### Finding the biaxial strain in the (001) plane that gives AlGa2InPN3 (Pm) a chosen density

Which biaxial strain in the (001) plane gives AlGa2InPN3 (Pm) a density of 5.157 g/cm³, within 0.008 g/cm³? We find out by calculation with SevenNet-0 in SevenNet 0.13.0. Runs are available only at -3, -2, -1 and 0 %.

We begin at -1 %. The result is 5.102 g/cm³. At this point the value is too low. A known fact helps here: stretching a crystal usually lowers its density. It points the search toward -2 %. The value for -2 % is 5.158 g/cm³. This falls within the tolerance. No further runs are needed.